To find which of 14 crystals that contain manganese has a density of 7.960 g/cm³ within 0.020 g/cm³, candidates are calculated singly with MEAM in LAMMPS.

The candidates and their known mean atomic masses are:

| candidate | mean atomic mass (u) |
|---|---|
| Mn3Fe2Ni5 (P4/mmm) | 57.00 |
| MnCo2Ni (Pmma) | 57.87 |
| MnFe2Ni (P4mm) | 56.33 |
| Mn2CoNi (Pmmm) | 56.88 |
| MnFe5CoNi (P4/mmm) | 56.47 |
| Mn2Fe3Co3 (Pmmm) | 56.78 |
| MnFeCo6 (Pmm2) | 58.05 |
| MnCoNi2 (Pmmm) | 57.81 |
| MnFe2Co (Imma) | 56.39 |
| MnCo3 (P2/m) | 57.93 |
| Mn2Fe4CoNi (Pmmm) | 56.36 |
| MnCo3 (Cmmm) | 57.93 |
| MnFe2Co2Ni7 (P-4m2) | 57.95 |
| MnFeCo6 (Fm-3m) | 58.05 |

Earlier results for crystals that contain manganese show that those with a higher mean atomic mass mostly have a higher density. This trend guided the choice of candidates. The search starts with MnFe5CoNi, which gives 7.989 g/cm³. The result exceeds the target. Mn2Fe4CoNi, whose mean atomic mass is lower at 56.36 u, follows and gives 8.018 g/cm³. With Mn2Fe4CoNi, the result moves the wrong way despite the rule of thumb, so the mean atomic mass does not explain everything. The search proceeds. With the value too high, the next candidate is MnFe2Ni, with a lower mean atomic mass (56.33 u). It yields 7.947 g/cm³. This is the crystal that was looked for, and the search ends.